The question is at which strain along [110] under uniaxial stress the density of Cr4AlCuTe8 (F-43m) reaches 5.995 g/cm³, within 0.005 g/cm³, and PBE calculations in the unnamed plane-wave code are used to find it. The choice is restricted to -2.4, -1.2, 0, +1.2 and +2.4 %, since those are the only settings at which runs can be made.

A first calculation at 0 % comes out at 5.953 g/cm³. The value so far is too low, and since stretching a crystal usually lowers its density, the next setting to try is -2.4 %, which gives 6.004 g/cm³.

Since the target falls between the values at -2.4 % and 0 %, -1.2 % was chosen as the next point, which yields 5.979 g/cm³. Both -2.4 % and -1.2 % were run, and the target of 5.995 g/cm³ sits between their results, but neither is close enough to count. Of the two, -2.4 % is closer at 6.004 g/cm³. Drawing a straight line between the two results gives an estimate of about -2.0 %.